Which biaxial strain in the (0001) plane gives TaNbN2 (P-6) a density of 11.12 g/cm³, allowing 0.02 g/cm³? The answer comes from calculations with PBE, run in VASP. Runs can only be done at -2.4, -1.6, -0.8 and 0 %. Nothing in between is available.

The search begins at 0 %, with a result of 10.86 g/cm³.
We know that stretching a crystal usually lowers its density. With the value so far too low, the next setting to try is −1.6 %. It gives 11.12 g/cm³.
This lies within the tolerance, and the search ends.